## Selecting, from crystals that contain arsenic, a crystal of given effective hole mass

The question considered here is which of 14 crystals that contain arsenic reaches an effective hole mass of 0.33 mₑ to within 0.03 mₑ. Calculations in VASP with PBE address it, candidate by candidate. The following table lists the band gap of the candidates, taken from earlier calculations.

```
candidate      structure  band gap (eV)
Zn2As3I             C2/c           0.95
Al5SbAs3P            R3m           0.56
Mg6SbAs3              Cm           0.60
Al2SbAs           Pmn2_1           0.93
Al8GaInAs10           Cm           1.19
AlInBAs2P         C222_1           0.50
Mg3SbAs             C2/m           0.41
As2O3              P-3m1           0.82
Al2GaSbAs2            Cm           0.66
KMg4AsO3           P-6m2           1.26
TlAg2AsO4          I-42m           1.58
Al2In2SbAsP2        Pmm2           0.53
Al4GaIn3As2P6         Cm           1.04
Ga3As2P             Imm2           0.58
```

In selecting candidates, use is made of the observation, based on earlier results for crystals that contain arsenic, that a larger band gap is mostly associated with a larger effective hole mass.

1. For AlInBAs2P, the first crystal considered, the effective hole mass comes out as 0.18 mₑ.
2. To raise the result, a candidate with a larger band gap is selected, namely Al2GaSbAs2 (0.66 eV). It yields 0.14 mₑ.
3. Against the expected tendency, Al2GaSbAs2 takes the value further from the target. Evidently, the band gap does not determine the outcome on its own. To raise the result, a candidate with a larger band gap is selected, namely Al2SbAs (0.93 eV). It yields 0.34 mₑ.

The result matches the target of 0.33 mₑ within the tolerance, so this crystal is identified as the one sought.